This exercise finds the share of Ga replaced by Al giving AgGaS2 (I-42d) a lattice parameter c of 10.4122 Å, within 0.0040 Å. All runs are HSE06 calculations in VASP. The calculations can be set up for the following settings and no others: 0, 25, 50, 75 and 100 %.

Starting at 0 % gives 10.4611 Å.

The first result, taken at an end of the range, was too high. This leaves only one direction open. Running with 50 % gives 10.4130 Å.

The value is close enough to the target, so the search ends after two runs.